Finding the biaxial strain in the (001) plane that gives SnSiO4 (Cmmm) the right mean nearest-neighbour distance

At what biaxial strain in the (001) plane does SnSiO4 (Cmmm) arrive at a mean nearest-neighbour distance of 1.820 Å, give or take 0.002 Å? The search below answers this with rigid-ion Morse calculations in LAMMPS 22 Jul 2025. Runs are available at -3, -2, -1 and 0 % and at no other settings.

The search begins at 0 %, where the result is 1.842 Å.

So far the result is too high. Physics offers a guide here: stretching a crystal usually moves its atoms apart. Following that hint, the next run uses -1 % and yields 1.831 Å.

A linear estimate from the last two runs points to roughly -2.0 %, so the next run uses the nearest available setting, -2 %, and yields 1.819 Å.

This is within the tolerance of the target value, so no further runs are needed.